### What strain along [001] under uniaxial stress gives FeNiPt2 (P4/mmm) the volume per atom we are after

To find the strain along [001] under uniaxial stress at which FeNiPt2 (P4/mmm) has a volume per atom of 13.27 Å³ (within 0.01 Å³), I did a series of PBEsol runs with VASP 6.6.1. I should mention that I'm limited to -2, -1, 0, +1 and +2 %, and runs at any other setting aren't possible.

At -2 %, the starting point, the result was 13.10 Å³. Because stretching a crystal usually gives it more volume, a value that is too low tells you which side of the range to search. I therefore went to 0 % and got 13.17 Å³. A linear estimate from the last two points puts the target at roughly +2.9 %, so the next run was at +2 %, the closest available setting, giving 13.27 Å³. That falls within the tolerance, so no further runs were needed.